One candidate at a time, PBE calculations in Quantum ESPRESSO give the band gap of 11 crystals that contain zinc, with the aim of reaching 0.7 eV within 0.1 eV.

Earlier calculations provide the formation energy for every candidate, as listed in the table.

| candidate | structure | formation energy (eV/atom) |
|---|---|---|
| LaZn2SnAs | P4/nmm | -0.471 |
| Zn3Cd3Se5S | P3m1 | -0.646 |
| Sc2ZnO4 | spinel | -2.910 |
| MgZnSi2O6 | R3 | -2.409 |
| CdZnS2 | P-4m2 | -0.713 |
| ZnIr3N | Pm-3m | 0.489 |
| Ti4ZnGeC2 | P-6m2 | -0.726 |
| ZnPd3 | P6_3/mmc | -0.306 |
| Zn2Cd2Te2SeS | Pmm2 | -0.528 |
| Mg2Zn2GeO5 | R3m | -1.707 |
| ZnHg4S5 | I-4m2 | -0.254 |

Since earlier results for crystals that contain zinc show that those with a higher formation energy mostly have a smaller band gap, the formation energy of each candidate offered a guide to where its band gap would lie.

1. The first candidate is CdZnS2, and its band gap comes out as 1.3 eV.
2. This is above the target, and ZnPd3 is chosen next for its higher formation energy of -0.306 eV/atom. It yields 0.0 eV.
3. The last two results, joined by a straight line, point to a formation energy of about -0.525 eV/atom. Running Zn2Cd2Te2SeS (-0.528 eV/atom), the nearest remaining, gives 0.4 eV.
4. The result is too low. Turning to a lower formation energy, the next candidate is Zn3Cd3Se5S (-0.646 eV/atom), which gives 0.6 eV.

The crystal therefore meets the condition, and no further candidates need to be checked.